# Choice of biaxial strain in the (100) plane for a target density in LaYHf2O7 (Imma)

At what biaxial strain in the (100) plane does LaYHf2O7 (Imma) have a density of 7.950 g/cm³, to within 0.010 g/cm³? I find out with calculations in VASP, using PBEsol. Only the settings -1, -0.5, 0, +0.5 and +1 % are open to calculation.

Beginning with +1 %, I get 7.805 g/cm³. The value so far is too low. Since stretching a crystal usually lowers its density, I move to +0.5 %, which gives 7.854 g/cm³. A linear estimate from the last two runs puts the target near −0.48 %. I run at −0.5 %, the closest available setting, and get 7.952 g/cm³. With this value inside the tolerance, the search is complete after three runs.